**Locating a target density of states near the Fermi level for PdPtSi (P-62m) by varying the thickness of a film with (10-10) faces**

We seek the thickness of a film with (10-10) faces at which PdPtSi (P-62m) attains a density of states near the Fermi level of 0.235 states/eV per atom, within 0.007 states/eV per atom, using PBEsol calculations in Quantum ESPRESSO. Calculations are, however, available only at 5.6, 11.1, 16.7 and 22.2 Å, so the answer must be drawn from these settings alone.

The calculation at 5.6 Å returns 0.422 states/eV per atom. At the extreme setting tried first, the value came out too high. This leaves only the settings on one side of it, and of these 16.7 Å is the next to be tried, yielding 0.238 states/eV per atom. With the target met to within the tolerance, nothing further is required.